Which of the crystals that contain titanium meets a set density of states near the Fermi level

Among 14 crystals that contain titanium, one with a density of states near the Fermi level of 0.99 states/eV per atom, within 0.04 states/eV per atom, was sought. Candidates were calculated one after another with PBEsol in VASP.

For reference, the candidates' mean nearest-neighbour distances from earlier calculations were as follows.

| candidate | structure | mean nearest-neighbour distance (Å) |
|---|---|---|
| Ti3Co4Pt | R-3m | 2.397 |
| HfTi2MoN4 | P3m1 | 2.129 |
| Y2TiCoO6 | Fm-3m | 2.031 |
| Ti2SiGe | C222 | 2.503 |
| Ti2Mo | P-3m1 | 2.665 |
| HfTi2NbN4 | P4mm | 2.105 |
| TiCoPtRu | Pmmm | 2.614 |
| Ti3NiRh2 | P-3m1 | 2.606 |
| TiAlCoCu | Pmmm | 2.496 |
| Ti3Mn | Cu3Au type | 2.778 |
| Ti2NbN3 | P-3m1 | 2.116 |
| TiTaN2O | Fmmm | 2.013 |
| Ti4NbN5 | Immm | 2.104 |
| Hf4TiN5 | R-3m | 2.212 |

The choice of candidates followed a trend seen in earlier results for crystals that contain titanium: where the mean nearest-neighbour distance was larger, the density of states near the Fermi level was mostly higher as well. Candidate 1, Ti3Mn, gave a density of states near the Fermi level of 1.67 states/eV per atom. Above target, so the search moved to a smaller mean nearest-neighbour distance: Ti3Co4Pt (2.397 Å) gave 0.72 states/eV per atom. A straight line through the last two results put the target at a mean nearest-neighbour distance of about 2.505 Å. Of the remaining candidates, Ti2SiGe came nearest (2.503 Å) and gave 0.39 states/eV per atom. The result for Ti2SiGe moved away from the target, against the rule of thumb, so the mean nearest-neighbour distance was not all that counted. The search continued. Since the value fell short of the target, Ti2Mo was chosen for its larger mean nearest-neighbour distance of 2.665 Å. Its result was 1.27 states/eV per atom. A straight line through the two latest results set the target near a mean nearest-neighbour distance of 2.613 Å, so TiCoPtRu, at 2.614 Å, was calculated next. It gave 0.98 states/eV per atom. This was the crystal sought, and the search for 0.99 states/eV per atom ended after five runs.